**Searching crystals that contain silicon for a target band gap**

The question is which of 12 crystals that contain silicon has a band gap of 1.06 eV, within 0.20 eV. The band gap is calculated with revPBE in GPAW, one candidate at a time. The crystal structures had been relaxed beforehand with PBE.

For all candidates, the mean atomic mass is available beforehand:

```
candidate   structure  mean atomic mass (u)
CoNiSi2Ge2       P4mm                 53.18
TiSi2O6            C2                 22.23
HfSi2O6            C2                 36.74
SiC7            P-43m                 14.02
LaRu2Si2       I4/mmm                 79.44
SiO2           P3_221                 20.03
Pt4Si3Ge          R3m                117.15
SiSn             C2/c                 73.40
Si7SnC8            Pm                 25.71
Si5GeN8            Pm                 23.22
Si3Ge4Sn3          Cm                 73.09
SiGeSn2O8        Cmm2                 38.84
```

For crystals that contain silicon, earlier results link a higher mean atomic mass with a smaller band gap in most cases, which indicates where to look next. HfSi2O6 comes first and gives 5.30 eV. The next candidate, LaRu2Si2, has a higher mean atomic mass of 79.44 u, chosen because the last result was too high. Its result is 0.00 eV. The last two results, taken along a straight line, suggest a mean atomic mass of roughly 70.90 u. Among the candidates left, Si3Ge4Sn3 with 73.09 u is the closest match and gives 0.00 eV. The value is too low, which points to a lower mean atomic mass. The next candidate, CoNiSi2Ge2 at 53.18 u, gives 0.00 eV. Since the result falls short of the target, the next choice is SiGeSn2O8, whose mean atomic mass of 38.84 u is lower. It yields 0.98 eV. This crystal is the one sought, which ends the search after five runs.